Calculations with GPAW, using PBE0@PBE, are performed candidate by candidate in order to find which of 10 crystals that contain tellurium has a band gap of 3.872 eV, within 0.080 eV. The calculations start from structures that had been relaxed with PBEsol. Each candidate's mean atomic mass is known from the outset and appears in the table that follows.

```
candidate  structure  mean atomic mass (u)
ZnHg2Te3          C2                   142
ZnCd3Te4       P-43m                   114
Cd2TeS            Cm                    96
K4TeSe        P4/mmm                    60
ZnCdTe2          R3m                   108
Na3CaYTe4      P-43m                    79
Cd2TeSe         P3m1                   108
Zn3CdTe4          Cm                   102
GaAgTe2        I-42d                   108
CaPbTe2         R-3m                   126
```

Which candidate to try is decided with reference to crystals that contain tellurium, for which earlier work shows that a higher mean atomic mass is mostly accompanied by a smaller band gap. First in line is Cd2TeSe, with a calculated band gap of 1.662 eV. To raise the result, a candidate with a lower mean atomic mass is needed, and Na3CaYTe4 (79 u) is calculated next, giving 3.853 eV. As the value lies within the tolerance of the target, this crystal is the one sought, found after two runs.